To find the biaxial strain in the (001) plane at which Al4SbAs3 (P-43m) attains a volume per atom of 24.62 Å³, within 0.03 Å³, we performed a series of PBEsol calculations with VASP. Since runs are possible only at -0.75, 0, +0.75 and +1.5 %, the answer is restricted to these values.

We began at +1.5 %, where the calculation yields 24.79 Å³. It is known that stretching a crystal usually gives it more volume. As the current result was too high, this pointed to +0.75 % as the next setting, and the run there gave 24.62 Å³. This is close enough to the target of 24.62 Å³ to fall within the tolerance, which ended the search.